Search among crystals with the half-Heusler structure for a target maximum zone-centre phonon frequency without LO shift

We require a crystal, from 9 crystals with the half-Heusler structure, whose maximum zone-centre phonon frequency without LO shift is 279.97 cm⁻¹ (tolerance 4.00 cm⁻¹). Each candidate is calculated in turn with SevenNet at the SevenNet-l3i5 level.

The volume per atom of each candidate is known from earlier calculations and is listed below.

```
candidate  volume per atom (Å³)
VFeSb                    16.154
TiCoSi                   14.201
BaMgGe                   33.083
PdPtSi                   15.687
MnPtSi                   16.980
TiNiGe                   14.836
YNiBi                    22.844
TaFeSb                   17.612
NbFeSb                   17.723
```

In crystals with the half-Heusler structure, earlier calculations show the maximum zone-centre phonon frequency without LO shift tending to be lower when the volume per atom is larger. Candidates are chosen with this in mind.

The first calculation, for TiNiGe, yields 284.73 cm⁻¹.

Being too high, this points towards a larger volume per atom. The candidate VFeSb, with a volume per atom of 16.154 Å³, gives 247.52 cm⁻¹.

The straight line through the two latest results meets the target at a volume per atom of about 15.005 Å³. Among the remaining crystals PdPtSi, with 15.687 Å³, is closest, and its result is 277.19 cm⁻¹.

This is the crystal sought, and the search ends after three runs.